Among 8 crystals of four elements, I looked for one with an effective electron mass of 0.096 mₑ within 0.010 mₑ, calculating the effective electron mass with r2SCAN in VASP for one candidate at a time.

From earlier calculations, I compiled the band gap of all candidates, as listed below.

| candidate | band gap (eV) |
|---|---|
| YSc2AlN4 (R3m) | 0.595 |
| Al2In3BN6 (P3m1) | 0.962 |
| AlIn4BN6 (P3m1) | 0.398 |
| K2SnPbO4 (P-6m2) | 1.342 |
| Cs2Tl2Br3Cl3 (Fmm2) | 0.863 |
| Mg3Zn2CdTe6 (Cm) | 2.103 |
| CdPbTeSe (P3m1) | 0.974 |
| Ba2SrNb2O8 (R-3m) | 5.085 |

The choice of candidates was guided by earlier results for crystals of four elements, in which a larger band gap was mostly accompanied by a larger effective electron mass. The search opened with CdPbTeSe, which yielded 0.368 mₑ. This is too high, so I turned to a crystal with a smaller band gap: AlIn4BN6, whose band gap is 0.398 eV. It gave 0.098 mₑ. This agrees with 0.096 mₑ within the tolerance, so no further candidates needed to be examined.